One by one, 12 crystals of space group Cm can be calculated with PBEsol in VASP 6.6.1. The question is which of them has a density of 10.730 g/cm³, within 0.300 g/cm³. What is known in advance is the mean atomic mass of each candidate, given in the following table.

```
candidate     mean atomic mass (u)
Ag2HgSiTe3Se                 113.3
ZrHfO4                        55.6
Si7GeC8                       22.8
Ta3Nb3AsP5                    87.6
Mg3SnO4                       32.0
Co2Pt5RuSi8                   88.7
Sc3Al4GaN8                    26.5
MnCdSe2                       81.3
In4CoAg6Au                   113.5
Al3Ga3Bi2N4                   63.7
AlB6As3N4                     26.6
VZn2AsO7                      33.5
```

A pattern from earlier results for crystals of space group Cm helps here: those whose mean atomic mass is higher mostly have a density that is higher.

For Ta3Nb3AsP5, the first candidate, the result is 9.229 g/cm³.

The result is too low. Aiming higher, we pick a candidate with a higher mean atomic mass, namely Ag2HgSiTe3Se with 113.3 u, and obtain 6.473 g/cm³.

The result for Ag2HgSiTe3Se moved away from the target, against the rule of thumb, so mean atomic mass is not all that counts. The search continues. Since the result is too low, the search turns to In4CoAg6Au, whose mean atomic mass is higher at 113.5 u. Its result is 10.674 g/cm³.

That is close enough to the target to end the search, after three runs, with this crystal.